## Which biaxial strain in the (110) plane sets the maximum zone-centre phonon frequency without LO shift of Cu2O (Pn-3m) to a given value

For Cu2O (Pn-3m), I searched for the biaxial strain in the (110) plane that gives a maximum zone-centre phonon frequency without LO shift of 694.7 cm⁻¹ within 1.0 cm⁻¹, using rigid-ion Morse in LAMMPS. Only 0, +0.8, +1.6 and +2.4 % can be run, and nothing in between.

The initial calculation at 0 % gives 706.0 cm⁻¹. Result of the first run is too high, and it was taken at the outermost setting. The search therefore continues on the only side left, with +1.6 %, giving 697.7 cm⁻¹. From a linear estimate the target lies at about +2.18 %, so next is +2.4 %, the closest available. It gives 692.9 cm⁻¹. Between +1.6 % and +2.4 % there is no other available setting, and the target, 694.7 cm⁻¹, lies between their results without either one being within the tolerance. +2.4 % comes closest with 692.9 cm⁻¹. Interpolating linearly gives roughly +2.10 % for the target.